Target for this search: a density of 10.450 g/cm³ for Ir3RuO8 (Immm), within 0.006 g/cm³, set by choosing the strain along [100] under uniaxial stress. The runs are done with r2SCAN in the unnamed plane-wave code. At present, the calculations can be carried out at 0, +1, +2 and +3 % only.

The first run, at 0 %, gives 10.562 g/cm³. At present the value is too high. Physics tells us that stretching a crystal usually lowers its density, so +2 % comes next. Its result is 10.488 g/cm³. Next, +3 % is chosen as the setting nearest to +3.0 %, where a straight line through the last two runs meets the target. It gives 10.447 g/cm³. This lies within the tolerance, so the search ends here.